### Which of the crystals of three elements has the wanted density

I searched 13 crystals of three elements for a density of 6.069 g/cm³, allowing 0.200 g/cm³ either way, calculating one candidate at a time with PBEsol in CP2K 2026.2. Here are the candidates with their mean atomic mass, which I had before the search.

```
candidate,mean atomic mass (u)
SiGeO4 (P312),27
Ce2ZrSe6 (P-3m1),94
ScAlN2 (Pmm2),25
LaCuTe2 (R-3m),114
BaPbO3 (cubic perovskite),79
ScAuO2 (P6_3/mmc),68
LiNi2Si (Heusler),38
KNbSe3 (R3m),74
ZrTa2Si6 (C222),69
HfTiN2 (R-3m),64
SrTiO3 (P4mm),37
ScIn3N4 (Pm-3m),56
Hf3PbB (Pm-3m),151
```

For crystals of three elements, the earlier data suggest a pattern: the mean atomic mass and the density mostly rise together. So when I needed a higher density, I looked at candidates with a higher mean atomic mass.

The first candidate was SiGeO4. Its density came out as 2.750 g/cm³. Since the result was too low, the next candidate needed a higher mean atomic mass. I chose ZrTa2Si6, with 69 u, and got 7.652 g/cm³. Following a straight line through the last two results leads to a mean atomic mass of about 55 u. I ran ScIn3N4, the nearest remaining candidate at 56 u, and obtained 7.428 g/cm³. The value lies above the target, so I went on to LiNi2Si, whose mean atomic mass is lower (38 u). It gave 6.134 g/cm³. With this result within the tolerance, the search is over after four runs, and this is the crystal I was after.